We want to find the pressure at which C (P6_3/mmc) has a density of 2.694 g/cm³, allowing 0.020 g/cm³ either way. Each run is a calculation with GFN1-xTB in tblite. Runs are available at 0, 2, 4 and 8 GPa and at no other settings.

The first run, at 0 GPa, gives 2.334 g/cm³. The result is too low, and pressure raises the density. Following that, we choose 4 GPa for the next run and obtain 2.566 g/cm³. The straight line through our last two points crosses the target near 6.2 GPa. Running at 8 GPa, the closest setting, gives 2.692 g/cm³. This result is close enough to the target, so the search stops after three runs.

It helps to collect all the runs in one place, so the table below gives them in the order they were made.

```
pressure (GPa)	density (g/cm³)
0	2.334
4	2.566
8	2.692
```